Target: a density of 2.328 g/cm³ for CaYMg4 (P-6m2), within 0.005 g/cm³. Variable: biaxial strain in the (0001) plane. Method: PBEsol in Quantum ESPRESSO. The settings at which a run can be performed are -1.6, -0.8, 0, +0.8 and +1.6 %, and no intermediate values are available.

At 0 %, the first calculation yields 2.378 g/cm³. +1.6 % is chosen next because the value so far is too high and stretching a crystal usually lowers its density. It gives 2.326 g/cm³. That lies within the tolerance, so no further run is needed. Total: two runs. Between the runs, the interpolated setting for exactly 2.328 g/cm³ is about +1.538 %.